## Density of Sr2ZrSnO6 (P4/mmm) as a function of pressure

Using PBEsol in VASP 6.6.1, runs at several settings of the pressure are made until the density of Sr2ZrSnO6 (P4/mmm) lies within 0.020 g/cm³ of 5.863 g/cm³. The available settings are limited to 0, 3, 6, 9 and 12 GPa.

We start at 0 GPa, which gives 5.806 g/cm³.

So far the value is too low. The next setting, 3 GPa, is chosen on the side indicated by the fact that pressure raises the density, and it gives 5.910 g/cm³.

Between the adjacent settings 0 GPa and 3 GPa the result crosses 5.863 g/cm³, but neither run is within the tolerance. Of the two, 3 GPa comes closest with 5.910 g/cm³. Interpolating linearly, the target would be reached near 1.6 GPa.